Which crystal has a band gap of 1.33 eV, within 0.20 eV? There are 10 crystals of 5 elements to choose from. We calculate the band gap for one at a time, with HSE06@PBE in GPAW 26.7.0. Structure relaxation was done earlier, with PBEsol.

We start from the mean atomic mass, which is known for all candidates:

```
candidate	structure	mean atomic mass (u)
HfSi2Ge3Sn2O16	Pmm2	39
BaCaZrHfO6	F-43m	54
Cs4NaLiSb2Cl12	I4/mmm	62
SrCaZrHfO6	F-43m	49
CsRbSiI5Br	Imm2	107
Na8Tl2Br2Cl7F	Pm	51
Mg2Cd2SiGeO8	Imm2	36
Mg3CdTe2SeS	Pmm2	69
BaCaHfSnO6	F-43m	57
AlGa2In2As4P	Cm	73
```

What do earlier results tell us? For crystals of 5 elements, the band gap is mostly smaller when the mean atomic mass is higher. We pick candidates with this in mind.

The search begins with BaCaZrHfO6, which gives 5.31 eV. Too high. We move to a higher mean atomic mass and choose CsRbSiI5Br (107 u). This gives 0.87 eV. Too low. We move to a lower mean atomic mass and choose AlGa2In2As4P (73 u). This gives 1.19 eV. This is the crystal sought. We found it after three runs.